### Screening of films with (100) faces for a target ionisation energy

Calculations with PBEsol in CP2K are used to find, among 12 films with (100) faces, a crystal whose ionisation energy equals 7.8 eV to within 0.2 eV. Only one candidate is calculated at a time. Prior to these calculations, all structures had been relaxed with PBE. The band gap of each candidate, known from earlier calculations, is listed in the following table.

| candidate | crystal structure | film | band gap (eV) |
|---|---|---|---|
| InBiO3(100) | Pnma | 12.2 Å | 1.76 |
| TiBrCl(100) | P4/nmm | 4.6 Å | 0.20 |
| MgCu2O3(100) | Pmmn | 8.1 Å | 0.15 |
| MgSiO3(100) | C2/m | 12.6 Å | 4.34 |
| Sr2TiSnO6(100) | I4/m | 8.5 Å | 2.31 |
| Mg2ClF3(100) | – | 9 Å, Cl at the surface | 3.17 |
| ScAlO3(100) | C2/m | 10.6 Å | 2.83 |
| Na2PdAs2(100) | Cmcm | 6.0 Å | 0.21 |
| NaTaO3(100) | Cmcm | 7.2 Å | 4.01 |
| BaSrZrHfO6(100) | I-4 | 11.7 Å | 3.63 |
| Cs2Se3(100) | Cmc2_1 | 12.2 Å | 0.84 |
| MgF2(100) | – | 9 Å, F at the surface | 6.28 |

The choice of the next candidate was guided by earlier results for films with (100) faces, according to which the ionisation energy mostly rises with the band gap.

The calculation for Sr2TiSnO6(100), chosen as the first candidate, gives 6.3 eV.

With the result below the target, NaTaO3(100) is selected next for its larger band gap of 4.01 eV. This yields 7.5 eV.

A straight line through the last two results places the target at a band gap of about 4.43 eV. Of the remaining candidates, MgSiO3(100) (4.34 eV) comes closest and gives 7.7 eV.

This is within the tolerance of the target, 7.8 eV, and this crystal is therefore identified as the one sought. The search ended after three runs.